Calculations with PET-OMat-S in UPET 0.3.1 are used to determine the pressure at which the mean nearest-neighbour distance of HfGeSnC (R3m) comes to 2.3101 Å, within a tolerance of 0.0010 Å. For this question we are restricted to runs at 0, 1, 2 and 3 GPa.

The search opens with a run at 0 GPa, and the result is 2.3261 Å. The result up to this point is too high. It is known that pressure usually brings the atoms closer together, so the setting has to be shifted accordingly, and with 2 GPa the calculation gives 2.3099 Å. This lies within the tolerance of the target, so the search ends here.